The aim is to find the biaxial strain in the (010) plane at which the static permittivity of ScAlN2 (C2/m) reaches 45, within 1. This is determined with PBEsol calculations in the unnamed plane-wave code. Runs are available at -1.6, -0.8, 0, +0.8 and +1.6 % and at no intermediate or further settings.

At 0 %, the first calculation gives 40.

Too low a value was obtained. With only one run the direction is unknown, so a second one is done at +0.8 %. It gives 45.

This meets the target within the tolerance. The search stops here, with two runs made in total.